A crystal with a chosen ionisation energy among films that contain indium

To find, among 12 films that contain indium, the one with an ionisation energy of 5.2 eV, within 0.1 eV, I calculated the candidates one by one using HSE06 in VASP. The geometries come from an earlier relaxation with PBEsol, not from these calculations. Each candidate's band gap was already available from earlier calculations, and the table below lists them.

| candidate | crystal structure | film | band gap (eV) |
|---|---|---|---|
| GaInAs2(11-20) | P3m1 | 10.3 Å | 1.6 |
| InI(001) | Cmcm | 14.1 Å | 2.0 |
| KInTe2(101) | I4/mcm | 11.1 Å | 2.0 |
| AlInAs2(11-20) | R3m | 8.3 Å | 1.8 |
| ScInN2(110) | P4/mmm | 11.4 Å | 0.9 |
| InAs(110) | zinc blende | 6.5 Å | 1.0 |
| In5Sb2As3(110) | – | 11 Å, Sb at the surface | 1.0 |
| AlInSbP(11-20) | P3m1 | 8.5 Å | 2.0 |
| In2AsP(11-20) | R3m | 4.2 Å | 2.3 |
| InAlN2(110) | I-42d | 5.0 Å | 1.8 |
| Al5InP6(010) | Cm | 5.9 Å | 1.2 |
| Al3In2P5(11-20) | R3m | 4.0 Å | 2.8 |

The choice was guided by earlier results for films that contain indium, where those with a larger band gap mostly also have a higher ionisation energy. I started with Al5InP6(010), whose ionisation energy came out at 6.1 eV. Being too high, the result pointed to a crystal with a smaller band gap. That was ScInN2(110), at 0.9 eV, with a result of 4.2 eV. That is too low, so next I took a crystal with a larger band gap: InAs(110), whose band gap is 1.0 eV. It gave 5.3 eV. This is therefore the crystal the search was meant to find, reached after three runs.